**Which of the films with (010) faces has the electron affinity we are after**

Here is the search for an electron affinity of 3.06 eV, within 0.20 eV, among 16 films with (010) faces. Each candidate was calculated in turn with PBE0@PBE in GPAW 26.7.0. All structures had been relaxed beforehand with PBEsol.

For each candidate, the band gap is known from previous calculations:

<table>
<tr><th>candidate</th><th>crystal structure</th><th>film</th><th>band gap (eV)</th></tr>
<tr><td>HfSnS4(010)</td><td>Pc</td><td>12.6 Å</td><td>2.13</td></tr>
<tr><td>AlGaB2N4(010)</td><td>Cm</td><td>5.7 Å</td><td>4.47</td></tr>
<tr><td>SiGeO4(010)</td><td>Pc</td><td>21.2 Å</td><td>5.64</td></tr>
<tr><td>Al2GaBSb2As2(010)</td><td>Cm</td><td>10.0 Å</td><td>1.91</td></tr>
<tr><td>TaAlO4(010)</td><td>Pbcn</td><td>16.9 Å</td><td>5.95</td></tr>
<tr><td>Zn2Cd2TeSe3(010)</td><td>Cm</td><td>6.3 Å</td><td>3.35</td></tr>
<tr><td>Si5Ge(010)</td><td>Imm2</td><td>11.6 Å, H-capped</td><td>2.19</td></tr>
<tr><td>Nb2O5(010)</td><td>Pmmn</td><td>12.9 Å</td><td>3.81</td></tr>
<tr><td>CaH2(010)</td><td>Pnma</td><td>5.3 Å</td><td>4.73</td></tr>
<tr><td>Mg2SnO4(010)</td><td>Pbam</td><td>4.9 Å</td><td>5.36</td></tr>
<tr><td>HfSiO4(010)</td><td>Cmmm</td><td>9.8 Å</td><td>3.70</td></tr>
<tr><td>ZrS2(010)</td><td>P2_1/c</td><td>12.7 Å</td><td>2.39</td></tr>
<tr><td>Rb2K3Cl5(010)</td><td>C2/m</td><td>5.3 Å</td><td>6.20</td></tr>
<tr><td>LaYO3(010)</td><td>P2_1/m</td><td>3.8 Å</td><td>5.30</td></tr>
<tr><td>Al6SbAsP4(010)</td><td>Cm</td><td>17.9 Å</td><td>1.85</td></tr>
<tr><td>AlIn2SbP2(010)</td><td>Imm2</td><td>8.5 Å</td><td>1.86</td></tr>
</table>

To choose, I relied on what earlier results show for films with (010) faces: where the band gap is larger, the electron affinity is mostly smaller.

AlGaB2N4(010) came first and gave 2.15 eV.

With the result too low, Zn2Cd2TeSe3(010) came next because of its smaller band gap (3.35 eV). It gave 3.19 eV.

That matches the target of 3.06 eV, so the search among the crystals ended here after two runs.